### Matching a required formation energy among crystals of space group I-42m that contain tellurium

Which of 13 crystals of space group I-42m that contain tellurium reaches a formation energy of -0.809 eV/atom, within 0.030 eV/atom? Candidates are calculated one after another with MACE-MPA-0 in MACE 0.3.16.

Earlier calculations provide the following volumes per atom for the candidates.

| candidate | volume per atom (Å³) |
|---|---|
| Cu3PTe4 | 26.26 |
| CdCu2SnTe4 | 31.24 |
| ZnAu2SnTe4 | 32.76 |
| Cu3BiTe4 | 29.49 |
| Zn2AlAgTe4 | 30.72 |
| Ca2GaCuTe4 | 36.37 |
| Zn2GaCuTe4 | 29.16 |
| Al4GeSb2Te | 28.57 |
| CdCu2SiTe4 | 29.08 |
| Mg2GaCuTe4 | 31.49 |
| Zn2AlCuTe4 | 29.13 |
| Ca2GaAgTe4 | 38.64 |
| Mn2GaAgTe4 | 32.16 |

Earlier results for crystals of space group I-42m that contain tellurium mostly pair a larger volume per atom with a lower formation energy. The next candidate is chosen on that basis.

The search starts with Zn2GaCuTe4: formation energy is -0.402 eV/atom. Ca2GaCuTe4 follows, chosen for its larger volume per atom of 36.37 Å³. Result: -0.766 eV/atom. From a straight line through the last two points, the target lies at a volume per atom of roughly 37.22 Å³. Ca2GaAgTe4, with 38.64 Å³, comes closest and gives -0.816 eV/atom. This is close enough to -0.809 eV/atom. The crystal sought has been found after three runs.